It is to be found which of 10 crystals of two elements reaches a volume per atom of 15.43 Å³ to within 0.80 Å³. For this, rVV10 calculations in VASP are run on one candidate at a time. The table below lists the known mean atomic mass of each candidate.

| candidate | structure | mean atomic mass (u) |
|---|---|---|
| TiV | WC type | 49.40 |
| Hf2Sb | P4/nmm | 159.58 |
| WS2 | R3m | 82.65 |
| GeTe | R3m | 100.11 |
| H11C19 | P2_1/c | 7.98 |
| BN | wurtzite | 12.41 |
| SiGe2 | I-4m2 | 57.78 |
| Ti3Cu | Pm-3n | 51.79 |
| W7Mo | P-4m2 | 172.85 |
| InSe | P6_3mc | 96.90 |

Among crystals of two elements, a higher mean atomic mass has mostly been found together with a larger volume per atom in earlier results. The choice of the next candidate is guided by this.

A first calculation was made for Hf2Sb, giving 22.64 Å³.

That is too high, so the next candidate should have a lower mean atomic mass: GeTe, with a mean atomic mass of 100.11 u. It gives 29.43 Å³.

Contrary to the rule of thumb, GeTe gave a value further from the target, which shows that the mean atomic mass does not decide the matter alone. The search was then continued. Since the result was too high, H11C19 was chosen next for its lower mean atomic mass of 7.98 u. A value of 10.13 Å³ was obtained.

From a straight line through the last two points, the target is expected at a mean atomic mass of about 33.28 u. The run was made for TiV, whose mean atomic mass of 49.40 u is closest, giving 15.57 Å³.

The target of 15.43 Å³ is met by this crystal, so the search is ended here.